At which share of S replaced by P does the density of states near the Fermi level of NbWS4 (sheet) reach 0.50 states/eV per atom, within 0.01 states/eV per atom? Calculations with PBEsol in GPAW 26.7.0 answer this. The data set covers 0, 4.17, 6.25 and 12.5 % and no other settings.

We start at 4.17 %. This gives 0.48 states/eV per atom. This is too low. One run does not show which way to go, so a second run is made at 12.5 %. It gives 0.54 states/eV per atom. By a straight line through the last two points, the target lies at about 6.9 %. Nearest setting: 6.25 %. Result: 0.50 states/eV per atom. That is within the tolerance. In total the search took three runs.